### Which of the crystals of two elements has the Young's modulus we want

Here we have 12 crystals of two elements, and we want the one whose Young's modulus is 241.0 GPa, within 10.0 GPa. We'll compute Young's modulus candidate by candidate with PBEsol in GPAW 26.7.0.

Here is the mean nearest-neighbour distance of each candidate, from earlier calculations:

```
candidate    structure  mean nearest-neighbour distance (Å)
NbSi              Cmmm                                 2.58
ScN          rock salt                                 2.23
CO2           P4_12_12                                 1.37
PtSn         CsCl type                                 2.88
BaI2             P-62m                                 3.51
FeSe2             Pnnm                                 2.33
VO2             rutile                                 1.91
GaAs       zinc blende                                 2.46
Mg3Al       Cu3Au type                                 3.08
Al3Rh       Cu3Au type                                 2.72
LiSb            P4/mmm                                 3.09
MgS           wurtzite                                 2.44
```

So to pick the next candidate, we lean on what earlier results show for crystals of two elements: those with a larger mean nearest-neighbour distance mostly have a lower Young's modulus. We begin with LiSb and get a Young's modulus of 42.0 GPa. This is too low. A crystal with a smaller mean nearest-neighbour distance is next. This is ScN, with a mean nearest-neighbour distance of 2.23 Å. It gives 402.7 GPa. The linear estimate from the last two results says mean nearest-neighbour distance should be about 2.62 Å. We take NbSi, with 2.58 Å, the closest left, and get 205.1 GPa. From a straight line through the last two results, the target sits at about 2.52 Å in mean nearest-neighbour distance. Nearest of the remaining candidates is GaAs (2.46 Å), which gives 104.6 GPa. So GaAs took us further from the target, even though mean nearest-neighbour distance said otherwise. Mean nearest-neighbour distance is only a rough guide, and the search continues. Since the result is below the target, we pick FeSe2 with its smaller mean nearest-neighbour distance of 2.33 Å. That gives 247.0 GPa. So the search stops here: this crystal is the one, found after five runs.